# Screening crystals that contain iron by maximum lasting d-shell moment

We screen 9 crystals that contain iron for a maximum lasting d-shell moment of 0.715 μB, with a tolerance of 0.060 μB. Each calculation uses PBEsol+DMFT in w2dynamics 1.1.5 on the bands of Quantum ESPRESSO 7.5 and treats a single candidate. Structural relaxation preceded these calculations and used PBEsol. The calculations assume a paramagnet at 600 K.

For each candidate, the maximum instantaneous d-shell moment is known from previous calculations. These values are shown below.

```
candidate          max. instantaneous moment of a d shell (μB)
Fe3N (P-6m2)                                             2.238
Fe2Si (P-3m1)                                            2.572
Ga2Fe4Co (R-3m)                                          2.382
FeCu3Se2S2 (Cmm2)                                        2.616
Fe3Co4Ni (P-6m2)                                         2.221
FeSnPb (Ima2)                                            2.199
Al3Fe5 (Cmmm)                                            2.442
YFe2Ge2 (I4/mmm)                                         1.834
FeCo3Si2 (Cm)                                            2.540
```

The choice of candidates follows a trend in earlier results for crystals that contain iron. There, a larger maximum instantaneous d-shell moment mostly comes with a larger maximum lasting d-shell moment.

Fe2Si is calculated first. The result is 2.298 μB. This exceeds the target. The next candidate has a smaller maximum instantaneous d-shell moment. We choose YFe2Ge2, with 1.834 μB, which yields 0.618 μB. The result is too low. We therefore pick a crystal with a larger maximum instantaneous d-shell moment: FeSnPb, at 2.199 μB. It gives 1.566 μB. A total of three runs did not yield the wanted crystal. The search rule, together with these results, points to a maximum instantaneous d-shell moment between 1.834 μB and 2.199 μB. None of the untried candidates has a maximum instantaneous d-shell moment within these bounds. The result closest to the target was that of YFe2Ge2, at 0.618 μB.